Crystals that contain tantalum screened by formation energy

Among 14 crystals that contain tantalum, a crystal with a formation energy of -2.8190 eV/atom, within 0.1000 eV/atom, was sought. Candidates were calculated one after another with PBE in CP2K 2026.2. Before the search, the volume per atom of each candidate was known from earlier calculations. The values were these.

```
candidate	volume per atom (Å³)
TaVCN (R3m)	10.021
TaW2Mo (P2/m)	16.416
LuTaS2 (R-3m)	17.452
TaVP2 (Imm2)	14.622
YTaO4 (P2_1)	12.063
Ta4WMoC2N4 (Cm)	10.729
ZrTaGe2 (Immm)	18.256
TaSiGe (P3_212)	15.533
LiTaO3 (R-3c)	10.807
HfTaSi4 (Amm2)	15.709
ScTaPb2O6 (Pmm2)	14.088
TaAlO4 (P-4m2)	9.984
TaMoO4 (P-42_1m)	11.533
Ti3TaSi4 (Pmmm)	14.935
```

Since earlier results for crystals that contain tantalum had mostly paired a larger volume per atom with a higher formation energy, this relation was used to pick the next candidate.

First, Ta4WMoC2N4 was calculated, giving -0.9006 eV/atom. The value lay above the target. TaAlO4, with a smaller volume per atom of 9.984 Å³, was calculated next and gave -2.7467 eV/atom. This was the crystal that had been looked for, and the search ended.